Using CHGNet 0.3.0 in the chgnet package, I look for the pressure at which AlIn4BN6 (P3m1) reaches a mean nearest-neighbour distance of 1.9331 Å, within 0.0020 Å. Runs are available at 0, 4, 8, 12 and 16 GPa and at no other settings.

My first run is at 16 GPa. It gives 1.9217 Å.

So far the result is too low. Because pressure usually brings the atoms closer together, the next run used 12 GPa. It gives 1.9324 Å. The value is close enough to 1.9331 Å, so I end the search after two runs.